Which of 14 films with (110) faces has an ionisation energy of 5.659 eV, within 0.200 eV? To answer this, the candidates are calculated one at a time with HSE06 in VASP 6.6.1. These calculations start from structures relaxed with PBE.

Below, the band gap of each candidate is given. All values stem from earlier calculations.

| candidate | crystal structure | film | band gap (eV) |
|---|---|---|---|
| Ga2BiSb(110) | I-42d | 6.7 Å | 0.4 |
| HgSe(110) | zinc blende | 6.7 Å | 1.4 |
| CdSe(110) | zinc blende | 6.6 Å | 2.3 |
| GaSb(110) | zinc blende | 6.6 Å | 0.7 |
| GaP(110) | zinc blende | 11.7 Å | 1.9 |
| InSb(110) | zinc blende | 7.0 Å | 0.9 |
| RuOsAs4(110) | P2/m | 5.3 Å | 0.6 |
| RbNaTiF6(110) | F-43m | 12.0 Å | 6.5 |
| AlAs(110) | zinc blende | 10.1 Å | 1.5 |
| HfSiO4(110) | F-43m | 8.8 Å | 1.8 |
| BeSiN2(110) | I-42d | 7.2 Å | 3.6 |
| Al3PN2(110) | Cmc2_1 | 15.1 Å | 3.3 |
| GaCuSe2(110) | I-42d | 8.0 Å | 2.0 |
| BiVO4(110) | I4_1/amd | 10.5 Å | 3.9 |

The choice is guided by earlier results. For films with (110) faces, those with a larger band gap mostly show a higher ionisation energy.

The search begins with Ga2BiSb(110), which gives 4.613 eV.

This lies below the target. A crystal with a larger band gap is tried next: AlAs(110), at 1.5 eV. The result is 5.798 eV.

This is the crystal that was looked for. The search ends here.